Matching a required electron affinity within single layers

The search covers 9 single layers. Electron affinity is calculated successively with BLYP in Quantum ESPRESSO until a value within 0.07 eV of 2.59 eV is found. Crystal structures were relaxed with PBEsol before these calculations. The table lists the band gap of every candidate, taken from earlier calculations.

| candidate | band gap (eV) |
|---|---|
| Sc2Te2Se | 0.21 |
| GeO | 2.89 |
| Bi2Te2Se | 0.95 |
| Sb2Te2Se | 0.73 |
| WS2 | 1.94 |
| GeSnO2 | 2.76 |
| As2Te2Se | 0.89 |
| MoS2 | 1.80 |
| SnO | 2.72 |

The choice of the next candidate follows a trend seen in earlier results for single layers: a larger band gap mostly comes with a smaller electron affinity.

Candidate 1: MoS2, result 3.89 eV. This is too high, so a crystal with a larger band gap is next: GeO, with 2.89 eV. It gives 2.60 eV. This crystal is the one that was looked for.